We look for the share of K replaced by Na that brings the transverse speed of sound of KH (rock salt) to 3.74 km/s (tolerance 0.05 km/s), calculating with PBEsol in VASP 6.6.1. Calculations can be done at 0, 25, 50, 75 and 100 % and at no other setting.

At 0 %, the result is 2.71 km/s.

We started at the end of the range, and the result came out too low. That leaves settings on one side only. Next is 25 %, which gives 2.89 km/s.

Closer, but not there yet. We continue to 50 % and get 3.08 km/s.

That step went the right way but not far enough, so the next run is further on, at 75 %. It gives 3.38 km/s.

That was the right way, though not far enough. A run further on, at 100 %, gives 3.75 km/s.

That matches 3.74 km/s within the tolerance, so no more runs are needed.